The objective is a minimum direct gap of 2.48 eV for GaAlN2 (P3m1), to within 0.01 eV, by adjusting the strain along [0001] under uniaxial stress. Each run is a PBE calculation in VASP. Only the following settings can be evaluated: -1.5, -0.75, 0, +0.75 and +1.5 %.

The first run, at 0 %, gives 2.54 eV. This is above the target. As a single run does not show in which direction to move, a second run is made at -1.5 %. It gives 2.66 eV.

The linear estimate based on the last two runs is approximately +0.75 %. The closest setting that can be used is +0.75 %, and it yields 2.48 eV. The result agrees with the target of 2.48 eV within the tolerance, so no further runs are needed.